**Finding the biaxial strain in the (0001) plane at which MgCN2 (R-3m) reaches a target mean nearest-neighbour distance**

We want the biaxial strain in the (0001) plane at which MgCN2 (R-3m) has a mean nearest-neighbour distance of 1.4629 Å. A tolerance of 0.0007 Å is allowed. The runs use r2SCAN in VASP 6.6.1. Runs are possible only at -1.2, 0, +1.2 and +2.4 %.

The first run is at 0 %. It gives 1.4674 Å.

The value so far is too high. Since stretching a crystal usually moves its atoms apart, the next setting is -1.2 %. It gives 1.4630 Å.

That is close enough to 1.4629 Å. We stop here.